The aim was to find which of 13 crystals that contain tin had a minimum direct gap of 2.781 eV, within 0.200 eV. The minimum direct gap was calculated with GLLB-SC in GPAW for one candidate at a time. These calculations were performed on structures relaxed in advance with PBEsol. For all candidates, the mean atomic mass was available beforehand. The values are listed below.

| candidate | structure | mean atomic mass (u) |
|---|---|---|
| TiSn3Se2S6 | Cm | 62.9 |
| SnS | Pnma | 75.4 |
| Na2CdSnSe4 | C2/m | 74.1 |
| SiSn | P6_3mc | 73.4 |
| Si3SnSe8 | P-4 | 69.6 |
| ZrPdSn | half-Heusler | 105.5 |
| SnH5CBr3N2 | Amm2 | 33.6 |
| Si4GeSnN8 | P1 | 29.7 |
| ZrSnO4 | I-4m2 | 45.7 |
| GeSnO4 | P-42_1m | 42.6 |
| HfSn3Se2S6 | Cm | 73.7 |
| HfSnO4 | Pmc2_1 | 60.2 |
| Sn3N4 | Fd-3m | 58.9 |

Earlier results for crystals that contain tin showed that those with a higher mean atomic mass mostly had a smaller minimum direct gap, and this guided the choice of candidates. The search began with TiSn3Se2S6, which gave a minimum direct gap of 0.865 eV. As the value fell short of the target, the next candidate was GeSnO4, whose mean atomic mass was lower at 42.6 u. The result was 2.901 eV. The value agreed with the target of 2.781 eV, so this crystal was taken as the one sought.